We ask which of 8 crystals with the wurtzite structure has a band gap of 2.3 eV, within 0.1 eV, and calculate the band gap one candidate at a time with rev-vdW-DF2 in VASP 6.6.1. From earlier calculations, the formation energy of each candidate is known:

\begin{tabular}{lr}
\hline
candidate & formation energy (eV/atom) \\
\hline
CuSe & -0.095 \\
BS & 0.367 \\
SnSe & -0.308 \\
BN & -1.354 \\
AsS & 0.299 \\
HgBr & -0.234 \\
GeSe & -0.094 \\
GeS & -0.193 \\
\hline
\end{tabular}

Earlier results for crystals with the wurtzite structure show that those with a higher formation energy mostly have a smaller band gap. This guides the choice of candidates.

The first candidate is CuSe, and its band gap comes out as 0.0 eV.

The value falls short, so we move to SnSe, with a lower formation energy of -0.308 eV/atom. It returns 0.7 eV.

Since the value lies below the target, we choose a lower formation energy and calculate BN (-1.354 eV/atom), which gives 5.2 eV.

After three runs, the search ends without a match. The results so far and the search rule place the formation energy of the wanted crystal between -1.354 eV/atom and -0.308 eV/atom, yet none of the untried candidates falls in that range. The closest result belongs to SnSe, at 0.7 eV.